### The strain normal to the plane of Cd4TeSeS2 (Amm2) as a function of biaxial strain in the (100) plane

For Cd4TeSeS2 (Amm2), the biaxial strain in the (100) plane is sought at which the strain normal to the plane equals 1.716 % within a tolerance of 0.200 %. The strain normal to the plane is calculated with PBEsol using GPAW 26.7.0. Calculations are available only at -1.6, -0.8, +0.8 and +1.6 %.

A first calculation at +1.6 % yields -1.501 %. So far the result is too low. It is known that a crystal that is stretched in a plane usually gets thinner across it. The search therefore moves to -0.8 %, and the result there is 0.802 %. On a linear estimate from the last two points, the target would be met at about -1.75 %. A run at -1.6 %, the nearest setting available, gives 1.628 %. This satisfies the tolerance. The search therefore ends, having required three runs in total.